Cs2Tl2BrCl5 (I4mm): adjusting the strain along [100] under uniaxial stress to reach a given volume per atom

We want to know the strain along [100] under uniaxial stress for which the volume per atom of Cs2Tl2BrCl5 (I4mm) comes to 34.31 Å³ within 0.01 Å³. Calculations with PBEsol, carried out in VASP 6.6.1, will tell us. For this task, the runs have been set up at -3.6, -2.4, -1.2 and 0 % and at no other settings.

The first calculation, at 0 %, yields 34.55 Å³. Our current result is too high, and we know that stretching a crystal usually gives it more volume. This tells us which side of the range to search, and the next run, with −1.2 %, gives 34.46 Å³. A linear estimate from the last two runs puts the target at roughly −3.2 %. The nearest setting available is −3.6 %, which gives 34.31 Å³. Since the value now falls within the tolerance, no further runs are needed, and the search finishes after three runs.